Calculations with LDA, run in SIESTA, can tell us at which share of Y replaced by Sc the mean nearest-neighbour distance of YCu (CsCl type) comes to 2.8732 Å, within a tolerance of 0.0090 Å. The calculations can only be carried out at a fixed set of settings, namely 0, 25, 50, 75 and 100 %.

At 0 %, the starting point, the result is 2.9105 Å.

The first run already used a setting at one end of the available range, and its result came out too high. That leaves only settings on one side to try, so the next run uses 25 %. It gives 2.8691 Å.

This is close enough to the target of 2.8732 Å, so the search stops after two runs.

Between the calculated points, the exact value of 2.8732 Å would fall at roughly 22.5 %.